Finding the strain along [001] under uniaxial stress that gives PdPtTe2 (Pmmm) a set Fermi velocity

Quantum ESPRESSO calculations with PBEsol guide the search. The target is a Fermi velocity of 4.47 ×10⁵ m/s for PdPtTe2 (Pmmm), within 0.03 ×10⁵ m/s. We vary the strain along [001] under uniaxial stress. We can run the calculation only at -1.5, 0, +1.5 and +3 %.

The first run, at 0 %, gives 5.16 ×10⁵ m/s. Too high. To find the direction we need a second point. At +3 % the result is 4.48 ×10⁵ m/s. This meets the target of 4.47 ×10⁵ m/s. The search ends.